We determine at what pressure the mean nearest-neighbour distance of MnGa4FeO8 (F-43m) comes to 2.0247 Å within a tolerance of 0.0020 Å. The calculations are carried out with MACE-MPA-0 in MACE 0.3.16. Only the settings 0, 3, 6 and 9 GPa are admissible in the runs, which means that the search proceeds over these values alone.

At 0 GPa, the starting point of the search, the result is 2.0352 Å. As the current result is too high and pressure usually brings the atoms closer together, the search continues on the side this indicates, with 6 GPa. That run gives 2.0134 Å. From a straight line through the last two points, the target should lie at about 2.9 GPa. The closest setting that can be used is 3 GPa, which yields 2.0238 Å. That is close enough to the target, so the search stops at this point, having taken three runs.